Selection of a crystal by formation energy from crystals that contain cobalt

To find which of 11 crystals that contain cobalt reaches a formation energy of -2.099 eV/atom to within 0.050 eV/atom, candidates were calculated in turn using PBE as implemented in Quantum ESPRESSO. The mean nearest-neighbour distance of each candidate is known from earlier calculations and is listed in the following table.

```
candidate            mean nearest-neighbour distance (Å)
Co2NiPtSi4 (Pm)                                     2.30
Co2SbAsS2 (P2_1)                                    2.34
LiCoF4 (I4_1/amd)                                   1.84
Co2NiIr (Pmm2)                                      2.54
CoNiPt2 (Pmm2)                                      2.54
CoAg (P4/nmm)                                       2.57
MnFe2CoNi8 (P4/mmm)                                 2.49
CdCo2O4 (spinel)                                    1.97
CoCu2 (fluorite)                                    2.39
CoNi2PtSi4 (Pm)                                     2.31
Al3Co (P-3m1)                                       2.54
```

The choice was guided by earlier results for crystals that contain cobalt, in which a larger mean nearest-neighbour distance usually accompanied a higher formation energy.

A calculation for Al3Co, the first candidate, yields -0.127 eV/atom.

As the value is above the target, LiCoF4 is chosen next for its smaller mean nearest-neighbour distance of 1.84 Å, and it gives -2.103 eV/atom.

This crystal is therefore the one that was sought, and the search ended there.